At which biaxial strain in the (0001) plane does the strain normal to the plane of SiGe (P-3m1) come to 0.9 %, within 0.1 %? This is determined from PBEsol calculations carried out in GPAW 26.7.0. Only the settings -2.4, -1.2, +1.2 and +2.4 % are accessible to the calculations.

Starting at +1.2 %, the calculation returns -0.4 %. The current value is too low. It is known that a crystal that is stretched in a plane usually gets thinner across it. The search therefore moves to -2.4 %, which yields 0.9 %. The result is within the tolerance, so the search is complete after two runs.